This experiment determines, with PBEsol in the unnamed plane-wave code, the share of Ga replaced by Al at which Ga3InSbAs3 (Cm) has a density within 0.050 g/cm³ of 4.368 g/cm³. No setting other than 0, 33.3, 66.7 and 100 % can be used in the runs.

The first run is made at 0 % and gives 5.465 g/cm³. The first run used an end setting of the range and its result was too high, so only settings on one side remain. The next is 66.7 %, which gives 4.749 g/cm³. The change was in the right sense but too small. A run further along, at 100 %, yields 4.403 g/cm³. With this result inside the tolerance, the search is concluded.